Which pressure gives Zr5Si2C3 (R-3m) the right volume per atom

Here we're looking for the pressure that gives Zr5Si2C3 (R-3m) a volume per atom of 14.49 Å³, within 0.04 Å³. The calculations are done with LDA in the unnamed code. We can only run it at 0, 3, 6 and 12 GPa, so those are the settings to pick from.

Our first run is at 12 GPa, and it comes out at 14.09 Å³.

So far the result is too low. The physics helps here: pressure lowers the volume per atom. Following that, we pick 3 GPa, which comes out at 14.71 Å³.

If you draw a straight line through the last two points, it reaches the target near 6.2 GPa. So we go to 6 GPa, the closest available, and get 14.49 Å³.

That lands inside the tolerance around the target of 14.49 Å³, so we stop.